For KBr (rock salt), the pressure is sought at which its density comes to 3.02 g/cm³, within 0.02 g/cm³, by means of r2SCAN calculations performed with VASP. Calculations are available only at 0, 1, 2 and 4 GPa, so the answer can be given only in terms of these settings.

The first setting tried is 0 GPa, which gives 2.74 g/cm³. The present value is too low. Given that pressure raises the density, the appropriate step is towards 2 GPa, and the run at that setting returned 3.02 g/cm³. With this value inside the tolerance, the search is complete, having taken two runs in total.